We search 12 crystals of space group C2 for a Debye temperature of 771 K, within 20 K. One candidate is calculated at a time, with PET-OMAD-S in UPET. Each candidate's mean atomic mass is already known. It is listed below.

| candidate | mean atomic mass (u) |
|---|---|
| Si8Ge3Sn | 46.8 |
| AlIn3Sb2As2 | 95.6 |
| Sc6AlGaN8 | 29.9 |
| Cd2Sn2As3P | 89.7 |
| Si5Ge6Pb | 65.3 |
| Si8GeSn3 | 54.5 |
| Pb3As2O8 | 69.2 |
| Al2In2SbAs2P | 73.3 |
| Al2GaIn3Sb6 | 99.9 |
| YSc6GaN8 | 33.8 |
| Mg6TeSe3S2 | 47.9 |
| Ta3NbP4 | 95.0 |

The search relies on a rule for crystals of space group C2. From earlier results, those with a higher mean atomic mass mostly show a lower Debye temperature. First we calculate Al2In2SbAs2P. The Debye temperature is 277 K. This falls short. The next candidate, Sc6AlGaN8, has a lower mean atomic mass of 29.9 u. Its result is 823 K. A straight line through the last two results puts the target at a mean atomic mass of about 34.0 u. Among those left, YSc6GaN8 comes nearest (33.8 u). It gives 764 K. This crystal meets the target of 771 K. The search ends here.